Question: at which shear strain between [001] and [110] does the band gap of Ti2Pt2SiGe (P-4m2) reach 0.916 eV, within 0.010 eV? We answer this with PBEsol calculations in CP2K 2026.2. Only the settings 0, +2.25, +4.5 and +6.75 % are available for runs.

We start at +6.75 %. The result is 0.632 eV. The opening run used one end of the settings. Its value is below what we want. Only the settings on one side can help now. With +4.5 %, the result is 0.731 eV.

The last two runs suggest, by a straight line, a setting of about +0.3 %. The closest we can use is 0 %. It gives 0.912 eV. This matches 0.916 eV within the tolerance. No further runs are needed.